## Exercise: setting the density of ReO3 (ReO3 type) by changing the pressure

The goal is to find the pressure that brings the density of ReO3 (ReO3 type) to 7.17 g/cm³, with a tolerance of 0.03 g/cm³. Each run is a revPBE calculation in GPAW. The available runs cover 0, 5, 10, 15 and 20 GPa, and no other settings.

The calculation at 20 GPa comes out at 7.71 g/cm³. We move to 15 GPa, since the value so far is too high and pressure raises the density. This run gives 7.59 g/cm³. A linear estimate based on the last two runs points to about -2.5 GPa. We take the nearest available setting, 0 GPa, which gives 7.17 g/cm³. We are within the tolerance now, so the search stops here after three runs.